### Setting the minimum direct gap of AlCuI3Br (Cm) by adjustment of pressure

This memo describes a search for the pressure at which AlCuI3Br (Cm) has a minimum direct gap of 0.70 eV, with a tolerance of 0.01 eV. The calculations use rVV10 in VASP. All crystal structures had been relaxed with PBE+D3(BJ) before the present calculations were made. Calculations are available only at the following settings: 0, 0.5, 1 and 1.5 GPa.

The first run, at 0 GPa, gives 0.79 eV.

The first run used the setting at one end of the available range, and its result was too high. Only settings on one side therefore remain, and the next run uses 1 GPa. It gives 0.71 eV.

This is within the tolerance of the target, and the search ends.